Candidates among films that contain chromium with a prescribed maximum atomic spin moment

Sought: a crystal among 12 films that contain chromium whose maximum atomic spin moment is 3.181 μB, within 0.050 μB. The maximum atomic spin moment is obtained with r2SCAN in VASP, for one candidate at a time. Values of the mean nearest-neighbour distance from earlier calculations are given below for all candidates.

```
candidate       crystal structure    film  mean nearest-neighbour distance (Å)
NbCrO4(100)                 I-4m2   7.7 Å                                1.901
Nb2CrCN2(010)                Imm2   4.3 Å                                2.081
CrSi2(0001)                P6_222   4.2 Å                                2.445
CrO2(100)                P4_2/mnm   4.4 Å                                1.801
Sr2CrO4(001)               I4/mmm  18.8 Å                                2.104
NaCrS2(11-20)                R-3m   7.1 Å                                2.435
KCrS2(11-20)                 R-3m   5.4 Å                                2.504
HfTiCrN3(010)                Imm2   4.3 Å                                2.087
NaCrSe2(11-20)               R-3m   7.3 Å                                2.568
CsCrCl3(100)                 C2/m  18.6 Å                                2.636
CrCuS2(11-20)                 R3m   3.5 Å                                2.223
YCrO3(001)                   Pnma   7.8 Å                                2.003
```

A trend known from earlier results for films that contain chromium was used: a larger mean nearest-neighbour distance mostly goes with a larger maximum atomic spin moment. For the first candidate, Sr2CrO4(001), a value of 1.992 μB is found. With the result too low, CsCrCl3(100) is taken next, as its mean nearest-neighbour distance of 2.636 Å is larger. It gives 3.751 μB. The straight line through the two latest results indicates a mean nearest-neighbour distance of about 2.464 Å. Among those left, CrSi2(0001), at 2.445 Å, is nearest. It yields 2.108 μB. A straight line through the last two results puts the target at a mean nearest-neighbour distance of about 2.570 Å. Of the remaining candidates, NaCrSe2(11-20) comes closest with 2.568 Å, and it gives 3.240 μB. A straight line through the last two results puts the target at a mean nearest-neighbour distance of about 2.562 Å. Of the remaining candidates, KCrS2(11-20) comes closest (2.504 Å), and it gives 3.188 μB. The target of 3.181 μB is matched within the tolerance by this crystal, and the search was closed after five runs.